For WMoO6 (Pmc2_1), where does the minimum direct gap hit 2.272 eV, to within 0.010 eV, as we vary the strain along [010] under uniaxial stress? We find out with rVV10 in VASP 6.6.1. We're limited here, because the only settings available for a run are -0.5, 0, +0.5 and +1 %.

First we try 0 %. That gives 2.372 eV.

We're too high, and we need a second point to see the trend, so we run at +0.5 %. The result is 2.464 eV.

Following a straight line through the last two results lands us near −0.54 %. Running at the closest setting, −0.5 %, we get 2.270 eV.

That result is within the tolerance, and the search ends.